We ask at which strain along [010] under uniaxial stress the maximum atomic spin moment of MnNi (Amm2) reaches 2.12 μB within 0.01 μB, and answer this with PBEsol calculations in FLEUR. We compute this quantity only at 0, +1, +2 and +3 %.

At +1 %, the calculation yields 2.06 μB. The value falls short of the target. Since one run does not reveal the direction, we calculate a second point at +2 % and obtain 2.12 μB. This result lies within the tolerance, and the search ends.